**Search over biaxial strain in the (0001) plane for a target in-plane stress in CuSe (P6_3/mmc)**

The question is at which biaxial strain in the (0001) plane the in-plane stress of CuSe (P6_3/mmc) reaches 3.205 GPa, within 0.400 GPa. Calculations with PET-OMAD-S in UPET 0.3.1 answer it. Runs are available only at -2.4, -1.2, +1.2 and +2.4 %.

Run one is at +1.2 % and gives 2.231 GPa.

So far the result is too low. Because more stretching needs more tensile stress, the search moved to +2.4 %. That run gave 4.202 GPa. The settings +1.2 % and +2.4 % are neighbours. The target of 3.205 GPa lies between their results. Neither result is within the tolerance. The closer one is +1.2 %, with 2.231 GPa. A straight line between the two results reaches the target at about +1.8 %.